Which of 10 crystals that contain caesium has a band gap of 0.6 eV, to within 0.1 eV? The band gap is calculated with PBE in VASP 6.6.1, one candidate at a time. The crystal structures had been relaxed beforehand with LDA. We start from the following table, which gives the known mean atomic mass of each candidate.

| candidate | structure | mean atomic mass (u) |
|---|---|---|
| Cs2Tl2Br3F3 | R3m | 97.1 |
| Cs2TiIBrCl4 | I4mm | 73.6 |
| Cs2CdPbBr6 | Pmm2 | 106.5 |
| Cs2YAsSe | P-6m2 | 101.7 |
| Cs2Ge2Br3Cl3 | Cm | 75.7 |
| Cs2InTlF6 | Fm-3m | 69.9 |
| Cs2TeCl6 | Fm-3m | 67.3 |
| Cs2GeCl6 | Fm-3m | 61.2 |
| Cs2In2Br3F3 | R3m | 79.2 |
| CsInF3 | Fm-3m | 60.9 |

We are guided by earlier results for crystals that contain caesium: within this group, a higher mean atomic mass mostly goes with a smaller band gap.

The first candidate is Cs2InTlF6, whose band gap comes out at 3.8 eV. That is too high, so we turn to a crystal with a higher mean atomic mass: Cs2CdPbBr6, whose mean atomic mass is 106.5 u. It gives 0.6 eV. This is the crystal that meets the target of 0.6 eV, and we stop after two runs.